Search over biaxial strain in the (0001) plane for a target density of Zn5Hg2SeS6 (R3m)

This section finds the biaxial strain in the (0001) plane giving Zn5Hg2SeS6 (R3m) a density of 5.573 g/cm³, within 0.006 g/cm³, using Stillinger-Weber calculations in LAMMPS. No runs are provided outside the set -2.25, -1.5, -0.75 and 0 %.

A first calculation at -2.25 % gives 5.616 g/cm³. The current value is too high. Since stretching a crystal usually lowers its density, the next setting is -0.75 %, which gives 5.533 g/cm³.

The last two runs, joined by a straight line, give an estimate of -1.47 %. At -1.5 %, the nearest setting available, the result is 5.575 g/cm³. That lies within the tolerance, so no further runs are made.